# Finding a crystal with a set maximum zone-centre phonon frequency without LO shift among crystals with the Heusler structure

Among 14 crystals with the Heusler structure, we look for one with a maximum zone-centre phonon frequency without LO shift of 159 cm⁻¹ within 10 cm⁻¹. PET-OMat-S calculations in UPET handle one candidate after the other. Earlier calculations give the volume per atom of each candidate, listed below.

```
candidate  volume per atom (Å³)
VCo2Si                    11.40
Ni2AgGe                   13.29
LaMgAg2                   23.91
ZnNi2Pb                   14.85
VAlFe2                    11.59
Li2TiAl                   14.88
Sc2ZnIr                   17.62
MnAlCu2                   12.99
Cu2PdSn                   15.14
Al2CoCu                   12.40
Sr2SmIn                   37.41
Ti2CrPt                   14.75
CoAg2Pb                   19.09
Li2CdGe                   16.62
```

For crystals with the Heusler structure, earlier results link a larger volume per atom to a lower maximum zone-centre phonon frequency without LO shift in most cases, and the choice of the next candidate follows this trend.

1. VAlFe2 comes first and gives a maximum zone-centre phonon frequency without LO shift of 377 cm⁻¹.
2. The result exceeds the target. We pick LaMgAg2, with a larger volume per atom of 23.91 Å³, and obtain 162 cm⁻¹.

That matches the target of 159 cm⁻¹ within the tolerance, and the search ends after two runs.